Search over strain along [100] under uniaxial stress for a given volume per atom in Y6ScAlN8 (P2/m)

At which strain along [100] under uniaxial stress does the volume per atom of Y6ScAlN8 (P2/m) reach 13.563 Å³, within 0.006 Å³? This is answered with PET-MAD-S 1.6 calculations in UPET. Calculations can be carried out only at the following settings: 0, +0.5, +1 and +1.5 %.

Starting at 0 %, the result is 13.524 Å³.

Physically, stretching a crystal usually gives it more volume. The value so far being too low, the next run uses +0.5 % and produces 13.560 Å³.

That result lies within the tolerance, so the search stops here after two runs.